Question for this entry: which of the 9 films with (100) faces reaches a density of states near the Fermi level of 0.551 states/eV per atom (within 0.040 states/eV per atom)? Each candidate gets its own PBEsol calculation in the unnamed code. From earlier calculations I already have the mean nearest-neighbour distance of each candidate:

```
candidate	crystal structure	film	mean nearest-neighbour distance (Å)
Ta6Nb(100)	C2/m	5.1 Å	2.702
LaYMg4Zn4(100)	–	9 Å, Y at the surface	2.702
BaPtSi3(100)	I4mm	4.4 Å	2.600
Gd2CuO4(100)	I4/mmm	3.9 Å	2.030
ZrTa5Nb(100)	–	10 Å, Zr at the surface	2.781
LaMg2Zn2(100)	–	9 Å, La at the surface	2.717
RuB2(100)	Pmmn	18.5 Å	1.909
LaMg4ScZn4(100)	–	9 Å, Sc at the surface	2.683
Hf2TiN3(100)	P2_1/m	10.8 Å	2.101
```

Earlier results for films with (100) faces show that those with a larger mean nearest-neighbour distance mostly have a higher density of states near the Fermi level. I use this to choose the next candidate.

Candidate 1 is RuB2(100). Result: 0.246 states/eV per atom. To bring the value up I chose Hf2TiN3(100), whose mean nearest-neighbour distance of 2.101 Å is larger. Its result is 0.403 states/eV per atom. That is too low, so next is a crystal with a larger mean nearest-neighbour distance: BaPtSi3(100), at 2.600 Å. It gives 0.574 states/eV per atom. Close enough to 0.551 states/eV per atom. This is the one.